### Finding a crystal with the wanted elastic constant C44 among crystals that contain calcium

Among 11 crystals that contain calcium, we look for one with an elastic constant C44 of 30.37 GPa, to within 1.00 GPa. Each candidate is calculated in turn, with r2SCAN in the unnamed plane-wave code.

We start from known values. Earlier calculations give the following mean nearest-neighbour distances:

```
candidate         structure  mean nearest-neighbour distance (Å)
SrCaS2               P4/mmm                                 2.94
CaWO4              I4_1/amd                                 1.87
SrCaF4               P4/mmm                                 2.41
CaMgGe         half-Heusler                                 2.93
CaLa2MnO6               R-3                                 2.04
BaCaHf2O6            P4/mmm                                 2.23
CaWO4                I4_1/a                                 1.90
SrCaTe2              P4/mmm                                 3.28
CaLi              CsCl type                                 3.47
Ca4BiSbO               I4mm                                 2.71
CaNbO3     cubic perovskite                                 2.16
```

Earlier results for crystals that contain calcium show that those with a larger mean nearest-neighbour distance mostly have a lower elastic constant C44. We use this to guide the choice.

The first candidate is CaWO4 (I4_1/a), and its elastic constant C44 comes out as 34.07 GPa.

That is too high, so next we take a crystal with a larger mean nearest-neighbour distance: CaLa2MnO6, whose mean nearest-neighbour distance is 2.04 Å. It gives 47.30 GPa.

For CaLa2MnO6, the value went the wrong way despite the rule of thumb. Clearly the mean nearest-neighbour distance does not decide everything, and the search continues. Since the result is above the target, we pick Ca4BiSbO, with a larger mean nearest-neighbour distance of 2.71 Å. Result: 30.26 GPa.

That matches 30.37 GPa within the tolerance, so this crystal is our answer.